# Looking through films that contain silicon for the right ionisation energy

The aim here is to find, among 8 films that contain silicon, one with an ionisation energy of 4.62 eV to within 0.06 eV. Each candidate gets its own PBEsol calculation in Quantum ESPRESSO, one after the other. We already have the band gap for all candidates from earlier work, as follows.

```
candidate,crystal structure,film,band gap (eV)
SiGe3(10-11),R-3m,"3.4 Å, H-capped",2.026
SrAl2Si2(11-20),P-3m1,4.2 Å,0.671
Si3Ge(100),Fmm2,"9.7 Å, H-capped",0.898
Si3Sn(010),Fmm2,"9.6 Å, H-capped",0.665
LiInSi2O6(001),C2/c,5.1 Å,1.342
SiGe2Sn(11-20),P3m1,"8.2 Å, H-capped",1.254
Y2Si2O7(110),C2/m,16.1 Å,4.290
Zr3Si3N6Cl2F4(010),–,"7 Å, Cl at the surface",2.745
```

In earlier results for films that contain silicon, those with a larger band gap have tended to show a higher ionisation energy, and we use that to choose the next candidate. We began with LiInSi2O6(001), whose ionisation energy comes out at 6.06 eV. Too high. Going to a smaller band gap, we tried Si3Sn(010) (0.665 eV) and got 4.51 eV. A straight line through the last two results puts the target at a band gap of about 0.713 eV. Of the candidates left, SrAl2Si2(11-20) comes closest, with 0.671 eV, and it gives 4.10 eV. For SrAl2Si2(11-20) the result moved away from the target, which shows that the band gap alone does not settle it. The search continues. Since we fell short, the next candidate is SiGe2Sn(11-20), whose band gap is larger at 1.254 eV. It comes out at 4.66 eV. The search ends with SiGe2Sn(11-20), whose result of 4.66 eV meets the target. In all, it needed four runs.